Calculations with PBEsol in GPAW 26.7.0 were made, one candidate at a time, to find which of 10 films that contain potassium reached an ionisation energy of 5.74 eV, within 0.20 eV.

Before the search, the band gap of every candidate was available from earlier work, and these values were tabulated as follows.

```
candidate        crystal structure                    film  band gap (eV)
K2GeF6(10-10)                P-3m1                   9.7 Å           6.02
K2Na4S3(111)                     –  11 Å, K at the surface           1.54
KNaLi2Te2(110)                Pmma                   9.3 Å           2.06
KTlBr2(11-20)                P-3m1                   6.8 Å           2.85
K4ZnAs2(11-20)                R-3m                   5.7 Å           0.57
CsKZn2P2(11-20)                  –  8 Å, Cs at the surface           1.25
KClO4(001)                    Pnma                   7.3 Å           5.75
KBrO4(001)                  I4_1/a                   9.8 Å           3.18
KNaI2(11-20)                  R-3m                   4.7 Å           3.70
KYF4(11-20)                   R-3m                   7.9 Å           6.51
```

Among films that contain potassium, earlier results had shown that a larger band gap was mostly accompanied by a higher ionisation energy. I used this to choose the next candidate.

The search began with K4ZnAs2(11-20), which gave 2.13 eV. Since the result was too low, the next candidate was chosen with a larger band gap. This was KNaI2(11-20) (3.70 eV), which gave 5.66 eV. This was the crystal that had been sought, and the search ended there.